### Tuning the mean nearest-neighbour distance of Ag (hcp) by share of Ag replaced by In

Runs with HSE06 in the unnamed code determine at which share of Ag replaced by In the mean nearest-neighbour distance of Ag (hcp) comes to 2.9381 Å, within 0.0030 Å. No settings other than 0, 37.5, 50, 87.5 and 100 % are available for runs.

The first run, at 50 %, gives 2.9847 Å. Too high. With one run the direction is unknown, so a second run is made at 87.5 %: 3.2678 Å. The last step went the wrong way. On the other side, 37.5 % gives 2.9444 Å. The step moved toward the target but fell short. At 0 % the result is 2.9271 Å. No setting meets the tolerance. The target of 2.9381 Å lies between the results for the neighbouring settings 0 % and 37.5 %, but neither is close enough. The closer is 37.5 %, with 2.9444 Å. A straight line between the two reaches the target at about 24 %.